This section determines the thickness of a film with (10-10) faces at which the band gap of AlAs (wurtzite) reaches 1.56 eV, within 0.02 eV, using PBE+D3(BJ) calculations in VASP. A relaxation with PBE preceded these calculations and supplied the crystal structures. Calculations are available only at the settings 3.5, 7, 10.5 and 14 Å.

The search begins at 14 Å, where the result is 1.48 eV. The value from the first run, made at the end of the available range, is too low. The search accordingly moves to the settings that remain on one side, beginning with 10.5 Å, which gives 1.57 eV. This satisfies the tolerance, which concludes the search.